The task is set for Cd3Te2S (Cm). At which pressure does its lattice parameter b come to 4.383 Å, within 0.003 Å? Calculations with PET-MAD-S 1.6+D3(BJ) in UPET are used to answer this. Calculations can be carried out at 0, 0.5, 1 and 2 GPa, and at no other settings.

The search is started at 0 GPa. The result is 4.441 Å.

The present value is too high. The side to search is set by a known relation: pressure usually shortens the lattice parameters. Accordingly 1 GPa is used. It yields 4.410 Å.

A straight line through the last two results points to about 1.87 GPa. The closest available setting, 2 GPa, gives 4.382 Å.

The target of 4.383 Å is therefore reached within the tolerance. The search stops here.

A summary of every run is given in the following table, in the order of calculation.

```
pressure (GPa)  b (Å)
0               4.441
1               4.410
2               4.382
```